### Finding the biaxial strain in the (001) plane that gives FeNiB2 (Pmn2_1) the wanted strain normal to the plane

At what biaxial strain in the (001) plane does the strain normal to the plane of FeNiB2 (Pmn2_1) come to 1.8 %, within 0.2 %? This is settled by calculations with VASP using LDA. Calculations are available only at -2, -1, +1 and +2 %, so the answer has to be drawn from these settings.

The opening run is made at +2 % and returns -1.6 %. The result so far was too low, and since a crystal that is stretched in a plane usually gets thinner across it, the next run used -1 %, which gave 0.9 %. Drawing a straight line through the last two points suggests roughly -2.1 %, so the run is made at the nearest setting, -2 %, which yields 1.8 %. Since this meets the target of 1.8 % within the tolerance, the search ended here, having required three runs in all.

For reference, the table below lists every run discussed so far, arranged in the sequence in which it was performed.

```
strain (%)  normal strain (%)
2                        -1.6
-1                        0.9
-2                        1.8
```